Calculations with B1WC in VASP are used to determine the strain along [1-100] under uniaxial stress at which the minimum direct gap of HfSe2 (CdI2 type) comes to 1.972 eV, within a tolerance of 0.020 eV. The structures used here were not relaxed with the same method but had been relaxed beforehand with HSE06+D3. For this question we are restricted to runs at 0, +1.5, +3 and +4.5 %.

The first run, at +3 %, gives 2.079 eV.

So far the value is above the target. To learn which way to go, we make a second run at +1.5 %, and it returns 2.186 eV.

A linear estimate from the last two runs places the target at roughly +4.5 %, so the next run is at the nearest available setting, +4.5 %. It gives 1.974 eV.

This meets the target of 1.972 eV within the tolerance, and so the search is finished.